The question here: at what share of Ti replaced by Hf does the volume per atom of TiO2 (P4_2/mnm) reach 11.960 Å³, within 0.100 Å³? We answer it with CHGNet 0.3.0 calculations in the chgnet package. Calculations can be done at 0, 25, 50, 75 and 100 % and at no other settings.

The first run, at 25 %, gives 11.182 Å³. Too low so far. A second run at 0 %, to learn the direction, gives 10.693 Å³. Drawing a straight line through the last two results, we expect the target at about 65 %. At 75 %, the nearest setting we can use, the result is 12.209 Å³. The runs at 25 % and 75 % fall on either side of the target. A run at 50 %, in between, gives 11.696 Å³. There is no setting that meets the target. It lies between the results for 50 % and 75 %, and neither is close enough. We keep 75 % as the closest, with 12.209 Å³, and note that a linear interpolation gives about 63 % for 11.960 Å³.